Matching a wanted density within crystals that contain tantalum

Here 10 crystals that contain tantalum are checked one at a time for a density of 11.873 g/cm³, to within 0.300 g/cm³, using PBEsol in GPAW. The mean atomic mass of each candidate is known in advance and listed here.

| candidate | mean atomic mass (u) |
|---|---|
| Ta2NbAsC2 (Pm) | 92.29 |
| TaNbAs2P2 (Cm) | 80.94 |
| Ta2VW3 (Cmmm) | 160.73 |
| Ti3TaNb2C6 (P-6m2) | 48.54 |
| Ta10NbV (C2/m) | 162.78 |
| TaNbSe8 (P422) | 90.56 |
| HfTa2C3 (Immm) | 96.07 |
| Ta2CS (Amm2) | 101.49 |
| Ta3In5 (Im-3m) | 139.62 |
| Ta2VN3 (P-6m2) | 75.81 |

In earlier results for crystals that contain tantalum, the density was mostly higher where the mean atomic mass was higher. This helps decide which candidate to try.

Candidate one is TaNbAs2P2, which gives 8.073 g/cm³. The value falls short, so we pick Ta3In5, with a higher mean atomic mass of 139.62 u. Its result is 11.817 g/cm³. That fits the target of 11.873 g/cm³. The crystal is found after two runs.